Setting strain along [0001] under uniaxial stress to reach a chosen mean nearest-neighbour distance in SiGeSn2 (P3m1)

At which strain along [0001] under uniaxial stress does the mean nearest-neighbour distance of SiGeSn2 (P3m1) reach 2.576 Å, within 0.001 Å? This is determined here through LDA calculations in SIESTA 5.4.2. Only the settings 0, +1, +2 and +3 % are accessible to the calculations.

Starting at +3 %, the value obtained is 2.588 Å.

At this stage the result is too high. It is known that stretching a crystal usually moves its atoms apart. The search therefore moves to +1 %, where the value is 2.576 Å.

The value is sufficiently close to the target of 2.576 Å, and the search is complete after two runs.